The pressure is varied until the volume per atom of CaCO3 (R-3c) equals 12.4 Å³ to within 0.1 Å³. Each run is a calculation with r2SCAN in GPAW 26.7.0. Calculations are available only at the following settings: 0, 2.5, 5 and 7.5 GPa.

A first calculation is carried out at 5 GPa. It gives 11.6 Å³. At this stage the result is too low. It is known that pressure lowers the volume per atom. The search therefore moves to 0 GPa, where the calculated value is 12.3 Å³. This value agrees with the target of 12.4 Å³ within the tolerance, so no further run is required.